## Selection of a crystal with a target formation energy from crystals of space group P3 that contain nitrogen

The target is a formation energy of -1.155 eV/atom, within 0.030 eV/atom, among 11 crystals of space group P3 that contain nitrogen. The formation energy is obtained for one candidate at a time from r2SCAN calculations in GPAW.

The known mean atomic masses of the candidates are listed in the table below.

```
candidate      mean atomic mass (u)
Ta2MoN3                          83
Ta3Nb3C2N                        96
Ta3Mo3C2N                        97
Ba2SrSi6N2O12                    33
ZrHf2W3N6                        90
Hf3Ta3C2N                       124
Ta2Nb3VN6                        65
Ta3Nb3CN2                        96
Ta3W3C2N                        126
Ta2VN3                           76
Ta2NbN3                          83
```

In earlier results for crystals of space group P3 that contain nitrogen, the mean atomic mass and the formation energy mostly rise together: a higher mean atomic mass goes with a higher formation energy. This is used to select candidates.

The search begins with Ta2NbN3, which gives -1.357 eV/atom. With the value too low, ZrHf2W3N6 is chosen next for its higher mean atomic mass of 90 u. Its result is -1.148 eV/atom. This identifies the crystal sought, after two runs.